Search for the thickness of a film with (11-20) faces that gives ZnCdTe2 (P3m1) the wanted band gap

Using the unnamed code with r2SCAN+D3(BJ), a series of runs for ZnCdTe2 (P3m1) was made to locate the thickness of a film with (11-20) faces that gives a band gap of 2.251 eV to within 0.020 eV. Before these calculations, the structures had been relaxed with r2SCAN. Only the settings 6.6, 8.8, 11 and 13.3 Å were accessible in the calculations.

At 6.6 Å, the initial value is 2.308 eV.

The first run was made at one end of the available range, and its result was too high. Only settings on one side of it therefore remain, and the next run uses 8.8 Å, which gives 2.249 eV.

Since this is within the tolerance, no further runs are needed, and the search is complete after two runs.